# Finding the biaxial strain in the (001) plane that gives Zr2HfTi3N6 (Cm) the wanted volume per atom

The question is at which biaxial strain in the (001) plane the volume per atom of Zr2HfTi3N6 (Cm) reaches 10.515 Å³, within 0.050 Å³. I answer it with r2SCAN calculations in VASP. The settings open to me are -3, -1.5, 0, +1.5 and +3 %. Nothing in between can be run.

At 0 % the result is 10.756 Å³.

The value so far is too high. Since stretching a crystal usually gives it more volume, I moved to −1.5 %, which gave 10.529 Å³. That meets the target within tolerance. I ended the search after two runs.